**Exercise: screening crystals of two elements by density**

We look for a crystal with a density of 6.6 g/cm³, give or take 0.3 g/cm³, among 9 crystals of two elements. The calculations use PBEsol in Quantum ESPRESSO and are done for one candidate at a time.

The following table gives the known mean atomic mass of each candidate.

```
candidate,mean atomic mass (u)
InF3 (ReO3 type),43.0
AlH3 (Pnnm),7.5
Li2Pt (P6/mmm),69.7
Cu5Pt (Cmmm),85.5
Ga4C3 (R-3m),45.0
Li2Pd (P6/mmm),40.1
TaN (zinc blende),97.5
Fe3N (P-6m2),45.4
MoC2 (P6_222),40.0
```

For crystals of two elements, earlier results suggest that the density tends to be higher when the mean atomic mass is higher. We let this guide the search.

We start with Li2Pt. The calculation gives 8.8 g/cm³. The result is above the target. The next candidate should have a lower mean atomic mass, so we take Fe3N (45.4 u) and obtain 8.4 g/cm³. Too high. We therefore choose MoC2, whose mean atomic mass is lower (40.0 u), and find 7.8 g/cm³. We are above the target, so we move to AlH3, with a lower mean atomic mass of 7.5 u. Its result is 1.3 g/cm³. After four runs, the search ends without finding the crystal. The rule we followed and the values already computed point to a mean atomic mass somewhere between 7.5 u and 40.0 u. None of the remaining candidates lies in that window. Of all the results, that of MoC2 came closest, at 7.8 g/cm³.